Which of 12 crystals of three elements has a band gap of 1.2 eV within 0.2 eV? The band gap is calculated with HSE03 in VASP, one candidate at a time. Prior to these calculations, the structures were relaxed with PBEsol.

The known mean atomic mass of the candidates is as follows:

| candidate | mean atomic mass (u) |
|---|---|
| AlInO3 (R3c) | 38.0 |
| InAlSb2 (P-4m2) | 96.3 |
| SnSiO4 (F-43m) | 35.1 |
| TiSiO4 (Cmmm) | 23.3 |
| LuPtSb (half-Heusler) | 163.9 |
| AlBiO3 (R3c) | 56.8 |
| Ga2AsP (P3m1) | 61.3 |
| ScI3O9 (P6_3) | 43.8 |
| HgPb4Se5 (I4/mmm) | 142.4 |
| KNbO3 (cubic perovskite) | 36.0 |
| Cd3Te2Se (P-6m2) | 111.9 |
| GaBP2 (P-4m2) | 35.6 |

Since earlier results for crystals of three elements show that a higher mean atomic mass mostly goes with a smaller band gap, the choice follows this trend.

The first candidate, LuPtSb, gives 0.4 eV.

A lower mean atomic mass should raise the result, so Cd3Te2Se (111.9 u) is calculated next, giving 0.0 eV.

Cd3Te2Se moved away from the target despite the rule of thumb, showing that the mean atomic mass does not decide alone. The search continues. Being too low, the result calls for a lower mean atomic mass. Ga2AsP, with 61.3 u, gives 1.5 eV.

A higher mean atomic mass should lower the result, so InAlSb2 (96.3 u) is calculated next, giving 1.1 eV.

This crystal matches the target of 1.2 eV within tolerance and is the one sought, found after four runs.